Searching among crystals that contain palladium for a target longitudinal speed of sound

Which of 10 crystals that contain palladium has a longitudinal speed of sound of 4.82 km/s, within 0.04 km/s? To answer this, candidates are calculated one after another with PBEsol in the unnamed plane-wave code.

The table below lists the mean nearest-neighbour distance of every candidate, taken from earlier calculations.

```
candidate,structure,mean nearest-neighbour distance (Å)
PdIrGe2,Pmc2_1,2.4659
SrPd5,P6/mmm,2.7430
NiPdSiGe,Pmc2_1,2.3567
ScPdSi,P-62m,2.5881
PdPtSiGe,Pmn2_1,2.4577
Cu7Pd,Fm-3m,2.5550
SrPdP,P6_3/mmc,2.6554
BePd,CsCl type,2.4228
AlCuPd2,Pmmm,2.5532
InPd7,Fm-3m,2.7712
```

Earlier results for crystals that contain palladium show that those with a larger mean nearest-neighbour distance mostly have a lower longitudinal speed of sound. This was used to guide the choice of the next candidate.

InPd7 is calculated first, with a result of 4.71 km/s. Because this is too low, we move to a smaller mean nearest-neighbour distance and calculate SrPd5, whose mean nearest-neighbour distance is 2.7430 Å. This gives 4.66 km/s. The result for SrPd5 moved away from the target, against the rule of thumb, so the mean nearest-neighbour distance is not all that counts. The search continues. Since the value is too low, the next candidate is SrPdP, with a smaller mean nearest-neighbour distance of 2.6554 Å. Its result is 4.72 km/s. The last two results give a linear estimate of about 2.5094 Å for the mean nearest-neighbour distance. Among the candidates left, PdIrGe2 is closest with 2.4659 Å, and its result is 4.81 km/s. This crystal meets the target within the tolerance, which ended the search after four runs.